### A crystal with the wanted effective hole mass among sheets that contain tellurium

We looked for a crystal with an effective hole mass of 0.222 mₑ, give or take 0.008 mₑ, among 11 sheets that contain tellurium. Candidates were calculated one by one with LDA in VASP 6.6.1.

The minimum direct gap of every candidate is already known from earlier calculations:

```
candidate          form  minimum direct gap (eV)
Ga2TeSe    single layer                     1.19
WTe2       single layer                     1.24
Sc2SnTe4   single layer                     0.81
GeBi2Te4       2 layers                     0.48
Bi2Te2S        3 layers                     0.38
Sb2Te3         2 layers                     0.37
Ga4TeSe2S  single layer                     1.51
ScSnSbTe4  single layer                     0.53
Bi2Te3         3 layers                     0.39
Sc2GeTe4   single layer                     1.04
Hf3TeSeS4  single layer                     1.17
```

Since earlier results for sheets that contain tellurium show a larger minimum direct gap mostly going with a larger effective hole mass, the search follows that pattern when choosing candidates.

A first calculation for Ga2TeSe gives an effective hole mass of 0.178 mₑ. Since that is too low, we pick Ga4TeSe2S, whose minimum direct gap is larger at 1.51 eV. Its result is 0.216 mₑ. This is the crystal the search was after, found after two runs.